Among 16 crystals of space group I-4m2, which one reaches an elastic constant C44 of 124.8 GPa within 4.0 GPa? The elastic constant C44 is calculated for a single candidate at a time, using PET-OMAD-S+D3(BJ) in UPET. From earlier calculations, the volume per atom of each candidate is already known, and the table below lists these values.

| candidate | volume per atom (Å³) |
|---|---|
| AlGa2N3 | 10.887 |
| AlGa2As3 | 22.102 |
| AlGa2Sb3 | 27.736 |
| Al5As2P3 | 20.838 |
| Al2InSbAs2 | 25.821 |
| Ga4InN5 | 11.924 |
| In5SbAs2P2 | 27.354 |
| Al5SbAs2P2 | 22.337 |
| MgZn2SeS2 | 20.706 |
| AlGa2P3 | 19.690 |
| Ga4InSb5 | 28.615 |
| YSc2InN4 | 12.042 |
| Ga4InP5 | 20.520 |
| Ga4InSb3As2 | 26.293 |
| B5SbAs2P2 | 13.197 |
| Al2GaSb2As | 25.883 |

To choose the next candidate, we rely on a trend seen in earlier results for crystals of space group I-4m2: a larger volume per atom mostly comes with a lower elastic constant C44.

Starting with AlGa2As3, we get 49.5 GPa. Since this falls short, the next candidate should have a smaller volume per atom. We take AlGa2N3, with 10.887 Å³, and get 147.8 GPa. The straight line through the last two results meets the target at a volume per atom of about 13.511 Å³, so B5SbAs2P2, with 13.197 Å³, comes next. It gives 124.9 GPa. The value agrees with the target within the tolerance, and the search is complete after three runs.